The hunt through crystals that contain aluminium for a given mean nearest-neighbour distance

The search covers 13 crystals that contain aluminium, looking for one with a mean nearest-neighbour distance of 1.9077 Å, within 0.0300 Å. Each candidate is calculated separately with r2SCAN in VASP.

What is known in advance is the mean atomic mass of each candidate, given in the following table.

```
candidate             mean atomic mass (u)
AlInB2Sb4 (P-4m2)                    81.31
AlIn3N4 (Pc)                         53.43
AlAgSeS (I2_12_12_1)                 61.47
Al2Ga3InSb4As2 (C2)                  84.57
Hf6Al2CN (C2/m)                     115.09
Al2In2AsP3 (Amm2)                    56.43
Al5Ni4 (I4/mmm)                      41.08
Al2CuAgO4 (P-6m2)                    36.17
MgAlPt2 (P2_1)                      110.36
Ta3AlC (Pm-3m)                      116.37
GaAl3N4 (Pmm2)                       25.84
Lu5YAl2N2 (I4/mmm)                  104.57
LaYAl2O6 (R32)                       37.78
```

Within crystals that contain aluminium, earlier results link a higher mean atomic mass to a larger mean nearest-neighbour distance in most cases. That link steers the choice. Calculated first, Al2Ga3InSb4As2 yields a mean nearest-neighbour distance of 2.7168 Å. The result is too high. Aiming lower, we pick a candidate with a lower mean atomic mass, namely GaAl3N4 with 25.84 u, and obtain 1.8948 Å. That is close enough to the target to end the search, after two runs, with this crystal.